Our aim is to find the biaxial strain in the (100) plane at which W2SeS3 (Cm) has a density of 8.51 g/cm³, within 0.03 g/cm³. To this end we carry out a series of GFN1-xTB calculations in tblite 0.8.0. The calculations, however, can be carried out only at -2, -1, 0, +1 and +2 %, so any answer has to come from among these settings.

At 0 %, the first calculation gives a value of 8.67 g/cm³.

To correct a value that is too high, we use the fact that stretching a crystal usually lowers its density. It points to +2 % as the next setting, for which we find 8.40 g/cm³.

Fitting a straight line to the last two points, we expect the target at about +1.2 %, so the next run is at +1 %, the nearest available setting. It yields 8.53 g/cm³.

The target is met at +1 % with 8.53 g/cm³, and the search has taken three runs.

The table below collects all of the runs just described, listed in the order in which they were carried out.

| strain (%) | density (g/cm³) |
|---|---|
| 0 | 8.67 |
| 2 | 8.40 |
| 1 | 8.53 |